PbS (rock salt): shear strain between [110] and [001] required for a target band gap

The question is at which shear strain between [110] and [001] the band gap of PbS (rock salt) reaches 0.31 eV, within 0.02 eV. Calculations with r2SCAN+rVV10 in the unnamed code answer it. No settings other than 0, +1.5, +3 and +4.5 % were accessible to the calculations.

A first calculation at 0 % gives 0.59 eV. The value from the first run, made at an extreme setting, exceeds the target. With the search thus confined to one side, +1.5 % follows and gives 0.48 eV. A straight line through the last two runs reaches the target at about +3.8 %. The nearest available setting, +4.5 %, gives 0.27 eV. Since the target falls between the results at +1.5 % and +4.5 %, the next run is at +3 %, which gives 0.37 eV. Neither +3 % nor +4.5 %, adjacent among the available settings, gives a result within the tolerance, although the target of 0.31 eV lies between them. The better of the two is +4.5 %, with 0.27 eV. A straight line through both results meets the target at roughly +3.9 %.